### Worked example: searching crystals that contain zirconium for a given formation energy

Problem: which of 8 crystals that contain zirconium has a formation energy of −0.802 eV/atom, within 0.100 eV/atom? The formation energy is calculated for one candidate at a time with r2SCAN in VASP. For each candidate, the mean nearest-neighbour distance from earlier calculations is listed here.

```
candidate      structure  mean nearest-neighbour distance (Å)
Sc5ZrVTe2           Amm2                                2.862
ZrTi2TaSi6Ge2         C2                                2.574
Ca2ZrRuO6         P4/mmm                                2.137
ZrHf3Sn4S16         P2/m                                2.551
ZrTi2WN2            Amm2                                2.074
ZrHfO4            P4/nbm                                2.080
ZrAg                R-3m                                3.003
KZr2AlO6            Amm2                                1.962
```

Earlier results for crystals that contain zirconium show that those with a larger mean nearest-neighbour distance mostly have a higher formation energy. This guides the choice of the next candidate. The first candidate is ZrAg, whose formation energy comes out as 0.129 eV/atom. To bring the value down, ZrTi2TaSi6Ge2 is calculated (mean nearest-neighbour distance 2.574 Å, smaller): −0.447 eV/atom. Too high, then. Next is ZrHf3Sn4S16, whose mean nearest-neighbour distance of 2.551 Å is smaller, and it yields −1.098 eV/atom. In this exercise the search finds no crystal. The results so far, read with the guiding rule, narrow the mean nearest-neighbour distance of the wanted crystal to the range from 2.551 Å to 2.574 Å. No untried candidate has a value in that range. The best result, −1.098 eV/atom, belongs to ZrHf3Sn4S16.